**Screening crystals that contain iron for a target mean nearest-neighbour distance**

Task: find which of 10 crystals that contain iron has a mean nearest-neighbour distance of 2.4611 Å, within 0.0300 Å. Mean nearest-neighbour distance calculated one candidate at a time with LDA in Quantum ESPRESSO.

Candidates with their known mean atomic mass:

| candidate | structure | mean atomic mass (u) |
|---|---|---|
| Fe3OsC4 | R3 | 51 |
| Fe2NiPt | Pmmm | 91 |
| CaFe2As2 | I4/mmm | 60 |
| FeTe2 | Pnnm | 104 |
| MnFeGe2 | P6/mmm | 64 |
| FePb | P6/mmm | 132 |
| FeNi | CsCl type | 57 |
| La2HfFeS6 | Fm-3m | 70 |
| FeN | zinc blende | 35 |
| Fe2Co | Cmmm | 57 |

For crystals that contain iron, earlier results give a trend: where the mean atomic mass is higher, the mean nearest-neighbour distance is mostly larger. The choice of candidates follows this. First candidate: FeTe2. Mean nearest-neighbour distance: 2.5062 Å. Above target. The next candidate, Fe2NiPt, has a lower mean atomic mass of 91 u and returns 2.4471 Å. This crystal fits. No further candidates checked.